### Picking one of the crystals that contain oxygen by its effective electron mass

We have 10 crystals that contain oxygen. We want one with an effective electron mass of 0.870 mₑ, give or take 0.030 mₑ. Each candidate is calculated separately with PW91 in GPAW 26.7.0. First, the known values. Earlier calculations give each candidate's band gap, as listed here.

| candidate | band gap (eV) |
|---|---|
| TiO2 (fluorite) | 1.1 |
| HfO2 (fluorite) | 3.8 |
| Y2AlGaO6 (R-3) | 4.6 |
| YGaO3 (R-3c) | 3.6 |
| KTaO3 (R-3) | 4.5 |
| HfSiO4 (Cmmm) | 1.8 |
| BaZrO3 (cubic perovskite) | 3.2 |
| BaSnO3 (cubic perovskite) | 0.5 |
| SrCaSn2O6 (P4/mmm) | 1.3 |
| ZrO2 (fluorite) | 3.3 |

Here is a rule of thumb for crystals that contain oxygen. When the band gap is larger, the effective electron mass is mostly larger, too. Earlier results support this, and we use it to choose.

Take BaZrO3 first. It gives 0.500 mₑ. The result is too low, so the next band gap should be larger. HfO2 has 3.8 eV. It gives 0.863 mₑ. This meets 0.870 mₑ within the tolerance. So the search has found its crystal.